**Search among crystals of three elements for a target band gap**

This section describes how I searched 13 crystals of three elements for a band gap of 3.272 eV (within 0.200 eV), computing the band gap for each candidate in turn with r2SCAN+D3(BJ)-ATM in the unnamed code.

The following table lists the mean atomic mass of each candidate, which was known before the search.

| candidate | mean atomic mass (u) |
|---|---|
| La4Se3N2 (Pnnm) | 91 |
| Zr4S5O3 (Pm) | 48 |
| AgPN2 (I-42d) | 42 |
| ZnGa2O4 (spinel) | 38 |
| ZnSiO3 (R3c) | 28 |
| Al3Sb2As (P3m1) | 67 |
| Ti3WO8 (Immm) | 38 |
| GaCuTe2 (I-42d) | 97 |
| AgSbS (Pnma) | 87 |
| Al3InO6 (R-3) | 29 |
| AlAgS2 (I-42d) | 50 |
| Ag3AsS4 (Pmn2_1) | 66 |
| Hf3MoN4 (Cmmm) | 86 |

Earlier results for crystals of three elements show that those with a higher mean atomic mass mostly have a smaller band gap. I used this to guide the choice of the next candidate. Starting with AlAgS2, I obtain 2.550 eV. The value is below the target. Moving to a lower mean atomic mass, I calculated ZnGa2O4, whose mean atomic mass is 38 u, and found 3.275 eV. This crystal is therefore the one I was looking for.